The task is to find the share of Ga replaced by Al that brings the density of GaPO4 (P3_121) to 2.5 g/cm³ within 0.1 g/cm³. To this end, calculations were performed with SevenNet-0 in SevenNet 0.13.0. It should be noted that results can be obtained only at 0, 33.3, 66.7 and 100 %.

The initial run was made at 66.7 % and produced 2.7 g/cm³. As the value is too high and the direction of the dependence is not yet known, a second run followed at 33.3 %, with the result 3.0 g/cm³. On a straight-line estimate through the last two results, the target lies at about 89 %. The next run was therefore made at 100 %, the nearest possible setting, and gave 2.5 g/cm³. The search is therefore complete, having required three runs in total.

All of the runs discussed in this section are collected below in chronological order.

| share replaced (%) | density (g/cm³) |
|---|---|
| 66.7 | 2.7 |
| 33.3 | 3.0 |
| 100 | 2.5 |